# Finding a wanted band gap among crystals that contain zinc

The aim is to find, among 8 crystals that contain zinc, a crystal whose band gap is 2.38 eV within 0.20 eV. We use HSE06+D3(BJ) in VASP 6.6.1 and calculate one candidate at a time. The structures used here come from an earlier relaxation with PBEsol. Below, each candidate is shown with its mean atomic mass, which is known beforehand.

```json
[
  {"candidate": "ZnHgO2", "structure": "P3m1", "mean atomic mass (u)": 74},
  {"candidate": "Cu2ZnSnS4", "structure": "I-4", "mean atomic mass (u)": 55},
  {"candidate": "Zn3SeS2", "structure": "I-4m2", "mean atomic mass (u)": 57},
  {"candidate": "Zn2SeS", "structure": "P3m1", "mean atomic mass (u)": 60},
  {"candidate": "Mg3ZnO4", "structure": "R-3m", "mean atomic mass (u)": 25},
  {"candidate": "MgZnCd2O4", "structure": "Amm2", "mean atomic mass (u)": 47},
  {"candidate": "MgZnAl4O8", "structure": "F-43m", "mean atomic mass (u)": 23},
  {"candidate": "Li2ZnCl4", "structure": "spinel", "mean atomic mass (u)": 32}
]
```

Among crystals that contain zinc, a higher mean atomic mass has in earlier results mostly gone with a smaller band gap, and we use this to pick the next candidate.

For Mg3ZnO4, the first candidate, the band gap is 5.14 eV.

This is too high, so we go to a crystal with a higher mean atomic mass: Zn3SeS2, whose mean atomic mass is 57 u. It gives 3.06 eV.

Since the value is too high, we move to Zn2SeS, which has a higher mean atomic mass (60 u). The result is 2.74 eV.

We need a lower value, so we choose ZnHgO2 with its higher mean atomic mass of 74 u. It gives 0.39 eV.

We did not find the crystal we were looking for. The results and the guiding rule narrow the mean atomic mass down to the range from 60 u to 74 u, yet no untried candidate on our list sits inside it. Of everything computed, Zn2SeS's value of 2.74 eV came closest.